One candidate at a time, MACE-MPA-0+D3(BJ) calculations in MACE give the elastic constant C11 of 10 crystals of four elements, until one reaches 228.92 GPa within 10.00 GPa. Previous calculations supply the following values of formation energy:

| candidate | formation energy (eV/atom) |
|---|---|
| ScGaIn2Sb4 (P3m1) | −0.12 |
| La2Hf3Ag2O10 (I4/mmm) | −3.03 |
| Y2GaInO6 (P-6m2) | −2.86 |
| Na2InAgO2 (I4mm) | −0.94 |
| ZnAl2SnO6 (P-3m1) | −2.33 |
| MnBi2Te2Se2 (R-3m) | −0.31 |
| BaCaSb4O12 (P-31m) | −2.17 |
| Sc2GaInO6 (R3) | −2.82 |
| BaSr2Hf3O9 (P4/mmm) | −3.62 |
| Y2Sc2AlN5 (R-3m) | −1.77 |

The choice of candidate follows a pattern seen earlier for crystals of four elements. Where the formation energy is higher, the elastic constant C11 is mostly lower.

We begin with Sc2GaInO6. Its elastic constant C11 comes out as 291.71 GPa. Since the value exceeds the target, BaCaSb4O12 follows, with a higher formation energy of −2.17 eV/atom. It yields 230.16 GPa. This crystal is therefore the one sought, and the search ends after two runs.